The task was to find the pressure at which the volume per atom of RbMnCuN2 (P-4m2) reached 15.561 Å³, within 0.050 Å³. This was determined with PBE calculations in Quantum ESPRESSO 7.5. Runs were possible only at 0, 1.5, 3, 4.5 and 6 GPa.

The first run, at 0 GPa, gave 16.666 Å³. It was known that pressure lowers the volume per atom. As the current value was too high, the search moved to 1.5 GPa, which gave 16.290 Å³. By linear estimate from the two latest runs, the target lay near 4.4 GPa. The next run used 4.5 GPa and gave 15.660 Å³. The change was in the right direction but too small. A run further on, at 6 GPa, gave 15.399 Å³. The search was closed with no setting inside the tolerance. Results for 4.5 GPa and 6 GPa, which were neighbours in the available set, lay on either side of 15.561 Å³. 4.5 GPa gave the closer value, 15.660 Å³. A straight-line fit between them reached the target at approximately 5.1 GPa.